# Finding the strain along [11-20] under uniaxial stress at which Sr3P2O8 (R-3m) reaches a target band gap

To answer at which strain along [11-20] under uniaxial stress the band gap of Sr3P2O8 (R-3m) reaches 5.45 eV within 0.01 eV, runs with LDA in GPAW 26.7.0 are carried out. All calculations start from structures relaxed earlier with r2SCAN. Within this work, runs are possible at -1, 0, +1 and +2 % and at no other settings.

Starting at -1 %, the calculation gives 5.47 eV. A value that is too high at an end of the range leaves just one direction to go. So the search moves to 0 %. This run gives 5.44 eV. Here the tolerance is met, and the search stops after two runs in total.